To find a density of states near the Fermi level of 0.454 states/eV per atom, within 0.040 states/eV per atom, among 12 crystals that contain ruthenium, we calculate the density of states near the Fermi level of single candidates in turn, with LDA in VASP 6.6.1. We did not relax the structures with the same method: that step had already been done with PBEsol.

The table below lists the mean atomic mass of each candidate, which is already known.

| candidate | structure | mean atomic mass (u) |
|---|---|---|
| Co2RuSi6 | Immm | 43.05 |
| ScRuBi2O6 | R3 | 66.00 |
| ZrMn2Ru4Mo | R-3m | 87.67 |
| RuO2 | rutile | 44.36 |
| Ni2PdRuSi2Ge2 | Pm | 65.79 |
| CoRu | P4/mmm | 80.00 |
| Ta4Ru2N3 | C2/m | 107.55 |
| Sc3RuC4 | Immm | 35.50 |
| Pd2Ru2Si3Ge | Pm | 71.48 |
| GaRu2 | P6_3/mmc | 90.62 |
| LaRu2BiO6 | R32 | 64.60 |
| LaRu2P2 | I4/mmm | 80.60 |

For crystals that contain ruthenium, earlier results suggest that mean atomic mass and density of states near the Fermi level mostly rise together. A candidate with a higher mean atomic mass is therefore likely to have a higher density of states near the Fermi level, and we choose accordingly.

Starting with CoRu, we obtain 1.471 states/eV per atom.

The result is above the target. We therefore try Sc3RuC4, with a lower mean atomic mass of 35.50 u, and obtain 0.362 states/eV per atom.

A straight line through the last two results puts the target at a mean atomic mass of about 39.19 u. Among the crystals left, Co2RuSi6 comes nearest, with 43.05 u, and it gives 0.450 states/eV per atom.

The search is finished, since this crystal comes close enough to 0.454 states/eV per atom. It took three runs.